The question is at which biaxial strain in the (001) plane the Fermi velocity of Al3Co (P4/mmm) reaches 5.407 ×10⁵ m/s, within 0.040 ×10⁵ m/s. I answer it with PBEsol calculations in VASP. My calculations are restricted to the settings 0, +0.8, +1.6 and +2.4 %, so I cannot evaluate any value in between.

I start at 0 %. The result is 5.709 ×10⁵ m/s. Because the starting setting was already at the edge of the range and its result was too high, the search can only move in one direction. I take +0.8 % and obtain 5.484 ×10⁵ m/s. Moving in the same direction, I run next at +1.6 % and obtain 5.303 ×10⁵ m/s. The search ends without a match. Neighbouring settings +0.8 % and +1.6 % bracket the target of 5.407 ×10⁵ m/s, yet both results stay outside the tolerance. I record +0.8 % as the closest, with 5.484 ×10⁵ m/s, and note that linear interpolation puts the target at about +1.14 %.